ZrHfAl4C5 (R3m): setting the mean nearest-neighbour distance by varying the biaxial strain in the (0001) plane

A mean nearest-neighbour distance of 2.0832 Å, within 0.0020 Å, is targeted for ZrHfAl4C5 (R3m) by varying the biaxial strain in the (0001) plane. All runs were made in MACE with MACE-MPA-0. Apart from -1.6, -0.8, 0, +0.8 and +1.6 %, no settings are accessible to the runs.

The initial run was done at +0.8 % and yields 2.1002 Å.

The value so far is too high. Since stretching a crystal usually moves its atoms apart, the next run uses 0 %, which gives 2.0934 Å.

The direction was correct but the step was too short. At -0.8 %, further along, 2.0843 Å is obtained.

The target of 2.0832 Å is thus met within tolerance, and the search stops here.

For reference, the complete set of runs is given below, in the order in which they were performed.

| strain (%) | mean nearest-neighbour distance (Å) |
|---|---|
| 0.8 | 2.1002 |
| 0 | 2.0934 |
| -0.8 | 2.0843 |